### Which biaxial strain in its plane brings the minimum direct gap of Sn3PbSe2S2 (single layer) to its target value

We have been determining, by calculation with PBEsol in GPAW, which biaxial strain in its plane gives Sn3PbSe2S2 (single layer) a minimum direct gap of 1.158 eV to within 0.009 eV. Our runs are restricted to 0, +1.5, +3 and +4.5 %, which means any answer must come from among these points.

The first run, at +4.5 %, gave 1.300 eV. Since the first result was too high and had come from a setting at the edge of the range, every remaining candidate lay on a single side of it. The search moved to +1.5 %, and this run gave 1.157 eV. The result matches the target of 1.158 eV within the tolerance, and with two runs made the search was finished.